We seek the biaxial strain in the (111) plane at which AlAs (zinc blende) has a density of 3.745 g/cm³ (tolerance 0.007 g/cm³). The density is calculated with r2SCAN, using VASP. Only -0.8, 0, +0.8 and +1.6 % may be used as settings for the runs.

Starting at 0 %, the calculation gives 3.700 g/cm³.

The current result is too low. Given that stretching a crystal usually lowers its density, -0.8 % is the sensible next choice, and it yields 3.745 g/cm³. This falls within the tolerance, which ends the search.